The aim here is to find the strain along [0001] under uniaxial stress at which SiC (P6_3mc) has a volume per atom of 10.371 Å³, within 0.007 Å³. The calculations use r2SCAN in VASP. We only have calculations at -0.5, 0, +0.5 and +1 %, so those are the settings to choose from.

The search begins at 0 %, with a result of 10.323 Å³. So far the result is too low. We know that stretching a crystal usually gives it more volume, so the search moves to +1 %. That run gives 10.412 Å³.

From the last two runs, a linear estimate gives roughly +0.54 %. The next run is at +0.5 %, the nearest available, and gives 10.367 Å³. That counts as a match for the target, and the search ends here after three runs.